We have 8 crystals that contain sulfur, and we want to find one with a mean nearest-neighbour distance of 2.224 Å, within 0.020 Å. The mean nearest-neighbour distance is calculated with SevenNet-l3i5 in SevenNet 0.13.0, one candidate at a time. The following table gives the mean atomic mass of each candidate. These values are known before the search begins.

```
candidate  structure  mean atomic mass (u)
CdSn4S5       I4/mmm                 74.75
Cd5Se2S3         R3m                 81.62
ZrS        NiAs type                 61.64
La2TiMnS6      Fm-3m                 57.30
Li4GeS3O      Cmc2_1                 23.62
La2ZrS2N2      P-6m2                 65.88
YGeSbS4        I-4m2                 58.79
LaYGa2S6      P4/mmm                 55.96
```

Among crystals that contain sulfur, a higher mean atomic mass mostly goes together with a larger mean nearest-neighbour distance, as earlier results show. This gives us a useful hint for choosing the next candidate.

1. Our first choice is CdSn4S5, and the calculation gives 2.693 Å.
2. To bring the value down, a crystal with a lower mean atomic mass is needed. Li4GeS3O, with a mean atomic mass of 23.62 u, gives 2.082 Å.
3. Too low, so next comes LaYGa2S6 with a higher mean atomic mass of 55.96 u, giving 2.535 Å.

The search has now run its course without finding the crystal it was looking for. Based on the results and the rule we followed, the mean atomic mass of that crystal should lie between 23.62 u and 55.96 u. The remaining candidates all lie outside this range. For reference, the closest result was that of Li4GeS3O, at 2.082 Å.